The question addressed here was at which volume per atom the pressure of Sb (bcc) would equal -4.3 GPa to within 0.6 GPa. It was answered with LDA calculations in the unnamed plane-wave code. The grid of settings comprised 20.532, 22.46, 23.432, 23.48, 23.645, 24.501, 25.165, 25.503, 26.039, 26.666, 27.564 and 28.585 Å³ only.

A first calculation was made at 26.039 Å³ and gave -1.4 GPa. The value obtained so far was too high. Since a smaller volume means a higher pressure, the next run used 28.585 Å³, which gave -6.3 GPa. A straight line through the last two runs reached the target at about 27.546 Å³. The nearest available setting was 27.564 Å³, which gave -4.7 GPa. The run at 27.564 Å³ gave -4.7 GPa, which met the target of -4.3 GPa.